For GaInSeS2 (Cmc2_1), the question is at which strain along [010] under uniaxial stress the band gap reaches 0.911 eV, within 0.004 eV. Calculations with rVV10 in the unnamed plane-wave code answer it one run at a time. The calculations can only be carried out at a fixed set of settings, namely -2.25, -1.5, -0.75 and 0 %.

The search opens at 0 %, with a result of 0.938 eV. The first run already used a setting at one end of the available range, and its result came out too high. That leaves only settings on one side to try, so the next run uses -0.75 %. It gives 0.909 eV. This is close enough to the target of 0.911 eV, so the search stops after two runs.